Among 13 crystals that contain cadmium, we look for a band gap of 2.056 eV within 0.100 eV. Candidates are run one after another, with HSE06 in the unnamed code. The structures were relaxed beforehand with PBE. We already have the mean atomic mass for each crystal, listed below.

| candidate | structure | mean atomic mass (u) |
|---|---|---|
| CdHg3Te4 | P-43m | 153.07 |
| CaZn4CdO6 | Cm | 42.50 |
| Zn3Cd2Te3Se2 | R3m | 96.17 |
| Zn4CdGeO6 | Cm | 45.21 |
| CdSeO4 | Cmcm | 42.56 |
| Mg2ZnCdO4 | Amm2 | 36.30 |
| Rb2Cd2I3Cl3 | P-4m2 | 88.28 |
| CdTe | wurtzite | 120.00 |
| Cd2As2O7 | C2/m | 44.24 |
| Cs2Cd2I3Cl3 | P-4m2 | 97.77 |
| K2Cd2I3Cl3 | P-4m2 | 79.01 |
| AlInCdO4 | R3m | 45.46 |
| HgCdTe2 | R3m | 142.05 |

Among crystals that contain cadmium, mean atomic mass and band gap mostly move in opposite directions: a higher mean atomic mass tends to mean a smaller band gap. This guides our choice. For Cd2As2O7, the first candidate, the band gap is 3.390 eV. Since the result is too high, the next candidate has a higher mean atomic mass: Zn3Cd2Te3Se2, at 96.17 u, giving 1.033 eV. A line through the last two points suggests a mean atomic mass of roughly 73.63 u. Among those left, K2Cd2I3Cl3 is closest at 79.01 u and gives 1.988 eV. This crystal is the one we were looking for.